The aim here is to find the biaxial strain in the (001) plane at which Mg2ZnO3 (I4/mmm) has a volume per atom of 9.58 Å³, give or take 0.01 Å³, using calculations with PBEsol in Quantum ESPRESSO. The calculations can only be run at a fixed set of settings, however: 0, +0.75, +1.5 and +2.25 %.

The opening run is made at 0 % and returns 9.49 Å³. At this point the value is too low. It is well established that stretching a crystal usually gives it more volume, so +1.5 % is the sensible next step. It gives 9.66 Å³. The linear estimate from the two latest runs is about +0.79 %. Running at +0.75 %, the nearest possible setting, gives 9.57 Å³. This falls within the tolerance of the target, and the search ends after three runs.